### PtMo (Pmma): adjusting the share of Pt replaced by Au to reach a given lattice parameter a

We want to know the share of Pt replaced by Au for which the lattice parameter a of PtMo (Pmma) comes to 4.467 Å within 0.001 Å. Calculations with PBEsol, carried out in VASP, will tell us. Keep in mind that runs are available only at 0, 6.25, 12.5 and 25 %, so the answer has to be one of these values.

A first run at 0 % gives a value of 4.455 Å.

Run one took an extreme setting and fell short. Settings on one side are all that is left. Trying 12.5 % gives 4.467 Å. This result is within the tolerance, which completes the search.